At which pressure does the density of Sr (fcc) come to 2.71 g/cm³, within a tolerance of 0.02 g/cm³? To answer this, a series of PBE calculations was run in the unnamed code. Calculations are available only at -2, -1, 0, 0.3, 0.7, 1.5, 3, 7.5 and 10 GPa, so the answer can be given only in terms of these settings.

Starting at 10 GPa, the first run returns 4.08 g/cm³. The present value is too high. Given that pressure raises the density, the appropriate step is towards 1.5 GPa, and the run at that setting returned 2.95 g/cm³. The last two runs, joined by a straight line, suggest that the target lies at about -0.31 GPa. The next run therefore uses 0 GPa, the nearest setting available, and gives 2.66 g/cm³. From a straight line through the last two results, the target should be reached at about 0.26 GPa, and the run at the nearest available setting, 0.3 GPa, yields 2.72 g/cm³. Since this agrees with the target of 2.71 g/cm³ within the tolerance, no further runs are needed.

The table below summarises these runs, each listed in its place in the sequence of the work.

| pressure (GPa) | density (g/cm³) |
|---|---|
| 10 | 4.08 |
| 1.5 | 2.95 |
| 0 | 2.66 |
| 0.3 | 2.72 |